The task is to find, among 12 crystals that contain scandium, one whose density is 4.7 g/cm³, within 0.2 g/cm³. Candidates are calculated one after another with SevenNet-l3i5 in SevenNet.

For each candidate, the mean atomic mass is known in advance:

```
candidate           mean atomic mass (u)
ScGaN2 (R-3m)                         36
ScGaCu2O4 (P-3m1)                     38
ScVMo2 (P2/m)                         72
LaScTiAlO6 (R3)                       35
ScAlO3 (Imma)                         24
Sc3InO6 (R3)                          35
ScRuBi2O6 (P4/mmm)                    66
ScNbFeRu (P4mm)                       74
ScNbPb2O6 (Pmm2)                      65
Sc2AlBN4 (Pm)                         23
ScIn3N4 (Cm)                          56
Sc3Zr2N3O4 (Immm)                     35
```

Earlier results for crystals that contain scandium show that those with a higher mean atomic mass mostly have a higher density. We use this to guide the choice.

First up is ScGaN2, which gives 5.5 g/cm³. The value is above the target. A lower mean atomic mass is therefore sought, and ScAlO3 (24 u) is calculated next, giving 4.1 g/cm³. The result is below the target, which points to a crystal with a higher mean atomic mass. For Sc3InO6, with a mean atomic mass of 35 u, the value obtained is 4.7 g/cm³. This is the crystal we were looking for, so the search ends here.